**Screening crystals of three elements for a prescribed density**

Which of the 13 crystals of three elements has a density of 4.310 g/cm³? A result within 0.200 g/cm³ is accepted, and the density is obtained for each candidate separately from PET-OMat-S+D3(BJ) calculations in UPET.

The mean atomic mass of each candidate is already known and is listed below.

| candidate | mean atomic mass (u) |
|---|---|
| YVO4 (I4_1/amd) | 33.97 |
| Al2Ga3P5 (R3m) | 41.80 |
| RbNa5S6 (Amm2) | 32.73 |
| Bi3SbTe6 (Pm) | 151.43 |
| Li2GeO3 (Cmc2_1) | 22.42 |
| Hg4Te3Se (Cm) | 158.02 |
| Bi2TeS2 (R-3m) | 121.94 |
| ZrHf3O8 (C2/m) | 62.89 |
| Cd2HgTe3 (I-4m2) | 134.70 |
| HfSeS (C2/m) | 96.51 |
| ZnPbO3 (R-3) | 64.12 |
| Sr3SiO (Imma) | 61.39 |
| Zn4SeS3 (P3m1) | 54.58 |

The selection is guided by earlier results for crystals of three elements, in which a higher mean atomic mass mostly accompanies a higher density.

The first candidate is HfSeS, and its density is found to be 6.936 g/cm³. The value lies above the target. A candidate with a lower mean atomic mass is therefore needed, and Al2Ga3P5, with 41.80 u, is calculated, giving 3.435 g/cm³. A straight-line estimate gives a mean atomic mass of approximately 55.47 u for the target. Of the candidates left, Zn4SeS3 lies nearest, at 54.58 u, and a value of 4.473 g/cm³ is found. This result is within the tolerance of the target, so the search among the crystals is complete.